The task is to find, among 12 crystals of space group P-4m2, one with a transverse speed of sound of 3.606 km/s within 0.100 km/s. The transverse speed of sound is calculated with LDA in Quantum ESPRESSO 7.5, candidate by candidate. Known mean nearest-neighbour distance of the candidates, from earlier calculations:

```
candidate,mean nearest-neighbour distance (Å)
AlBP2,2.10
Al2PN,2.04
InBN2,1.76
Be2TeSe,2.28
B2PN,1.72
ZrNbO4,2.06
Al2AsP,2.38
Be2TeS,2.20
GaBP2,2.09
In2AsP,2.55
ZnCd2HgTe4,2.72
ScInN2,2.09
```

For crystals of space group P-4m2, earlier results link a larger mean nearest-neighbour distance mostly to a lower transverse speed of sound. The next candidate is chosen accordingly. Starting with Al2PN, we obtain a transverse speed of sound of 4.699 km/s. Since the value is too high, we pick Be2TeS, whose mean nearest-neighbour distance is larger at 2.20 Å. The result is 3.557 km/s. At 3.557 km/s, Be2TeS meets the target after two runs.